The band gap of Ga2SeS (P-6m2) as a function of strain along [11-20] under uniaxial stress: work so far

The question for Ga2SeS (P-6m2) is at which strain along [11-20] under uniaxial stress its band gap reaches 1.926 eV, within 0.002 eV. We answer it with HSE06@PBE calculations in GPAW 26.7.0. The crystal structures were relaxed beforehand with PBE+D3(BJ), a different method from the one used for these values. The setup allows runs at -2.4, -1.6, -0.8 and 0 % only, and nothing in between.

Our first calculation was done at 0 %. It gives 1.766 eV. The first run already used the setting at the end of the range, and its value came out too low. Only settings on one side remain, so the next run used -0.8 %, which gave 1.845 eV. Drawing a straight line through the last two results puts the target at roughly -1.62 %. The next run was therefore at -1.6 %, the nearest available setting, and gives 1.920 eV. Since the last step did not go far enough, the next setting is -2.4 %, further in the same direction, with a result of 1.926 eV. This result is inside the tolerance, so the search is complete.